Target: a strain normal to the plane of 1.2 % ± 0.1 % for ZrS3 (P2_1/m). Parameter varied: biaxial strain in the (001) plane. Method: rVV10, the unnamed code. The available settings are limited to -2, -1, +1 and +2 %, and each run uses one of these.

First setting: +1 %. Result: −0.7 %. At this stage the result is too low, and a crystal that is stretched in a plane usually gets thinner across it. Setting −1 % is therefore run next. It gives 0.6 %.

The last two runs, joined by a straight line, place the target at about −1.9 %. At −2 %, the nearest setting available, the result is 1.3 %. The value is within the tolerance, which ends the search after three runs.